This section searches for the strain along [0001] under uniaxial stress that gives Al2GaP3 (P3m1) a band gap of 1.490 eV, with a tolerance of 0.009 eV. All runs use PBEsol, as implemented in CP2K. Calculations are available only at 0, +1, +2 and +3 %.

The search begins at 0 %, with a result of 1.506 eV. With the extreme setting already giving too high a value, only settings in one direction are left to test. Next is +1 %, with a result of 1.462 eV. Between the adjacent settings 0 % and +1 % the result crosses 1.490 eV, but neither run is within the tolerance. Of the two, 0 % comes closest with 1.506 eV. Interpolating linearly, the target would be reached near +0.4 %.